**Memo: elastic constant C33 requirement and candidate selection among crystals that contain tin**

This memo reports a search among 12 crystals that contain tin for one with an elastic constant C33 of 201 GPa, to within 10 GPa. Candidates are calculated one after another with MACE-MPA-0 using MACE.

Earlier calculations give the mean nearest-neighbour distance for every candidate, as listed below.

```
candidate	structure	mean nearest-neighbour distance (Å)
Ni4Ag2Au3Sn3	P-3m1	2.664
SnPb2S3	P-3m1	2.970
MgSnTe2	P4/mmm	3.103
Ca2TiSnO6	P4/mmm	2.115
MgSnS2	P4/mmm	2.787
MgGeSn2O6	R3	2.107
SiSn2Pb7	R3m	2.868
Ba2CeSnO6	P4/mmm	2.304
HfSi2SnO8	I-4m2	1.723
Cd2SiSnO6	R3	1.936
Ge5Sn4Pb	R3m	2.632
MgSnSe2	P4/mmm	2.906
```

Among crystals that contain tin, a larger mean nearest-neighbour distance has mostly gone with a lower elastic constant C33 in earlier results, and the search uses this as a guide. Run 1: Ca2TiSnO6, with 307 GPa. Next, Ge5Sn4Pb, picked for its larger mean nearest-neighbour distance of 2.632 Å because the last value was too high. It returns 78 GPa. A straight line through the last two results puts the target at a mean nearest-neighbour distance of about 2.354 Å. Of the remaining candidates, Ba2CeSnO6 comes nearest (2.304 Å), and it gives 196 GPa. Since this crystal fits, the search stops after three runs.